Which of the films with (110) faces reaches the wanted ionisation energy

The aim is to find, among 13 films with (110) faces, one with an ionisation energy of 6.04 eV, within 0.20 eV. Candidates are calculated one after another with PBEsol in VASP 6.6.1.

The band gap of each candidate is known from earlier calculations:

\begin{tabular}{lrrr}
\hline
candidate & crystal structure & film & band gap (eV) \\
\hline
SiC(110) & zinc blende & 12.3 Å, H-capped & 1.685 \\
NaI(110) & – & 11 Å, Na at the surface & 3.175 \\
ZnS(110) & zinc blende & 17.1 Å & 2.271 \\
Ca2AuN(110) & Cmcm & 3.4 Å & 0.582 \\
ZnCl2(110) & I-42d & 5.8 Å & 4.306 \\
ZnF2(110) & rutile & 13.3 Å & 2.951 \\
TiO2(110) & Pbcn & 3.5 Å & 3.181 \\
In2AsP(110) & I-42d & 8.4 Å & 1.050 \\
CaBrCl(110) & P2/m & 14.2 Å & 4.526 \\
InCuSe2(110) & I-42d & 8.2 Å & 0.680 \\
Sc3InN4(110) & P4/mmm & 9.0 Å & 0.998 \\
CsKMnH6(110) & F-43m & 6.0 Å & 2.268 \\
BaLi4P2(110) & I4\_1/amd & 6.6 Å & 1.073 \\
\hline
\end{tabular}

Among films with (110) faces, a larger band gap mostly goes with a higher ionisation energy, according to earlier results. The search uses this as a guide.

First comes SiC(110), with an ionisation energy of 5.07 eV.

Too low. The search moves to a larger band gap and takes ZnS(110) (2.271 eV). Its result is 6.03 eV.

The result meets the target value 6.04 eV. This crystal is the one sought, found after two runs.